**A crystal with the target minimum direct gap among crystals of space group P4/nmm**

This entry records a search among 9 crystals of space group P4/nmm for a minimum direct gap of 2.03 eV, within 0.08 eV. I run PBE+D3(BJ) in VASP 6.6.1 for one candidate at a time.

The mean atomic mass is already known for every candidate and is listed below.

```
candidate  mean atomic mass (u)
MgSnO2                    43.75
ZnSe                      72.18
Bi2Te2O                  137.83
SrBiS2F                   75.94
SbBrO                     72.55
Bi2S2O                    99.62
CaHBr                     40.33
LaBiSe2O                 104.37
BiClO                     86.81
```

For crystals of space group P4/nmm, earlier results suggest that the minimum direct gap is mostly smaller when the mean atomic mass is higher. I pick the next candidate with this in mind. I start with Bi2Te2O, which gives 0.76 eV. That is too low, so I take a crystal with a lower mean atomic mass: LaBiSe2O, with 104.37 u. It gives 0.85 eV. The value falls short, so the next candidate is SbBrO, with the lower mean atomic mass of 72.55 u. I get 1.98 eV. That matches the target of 2.03 eV, so the search ends here after three runs.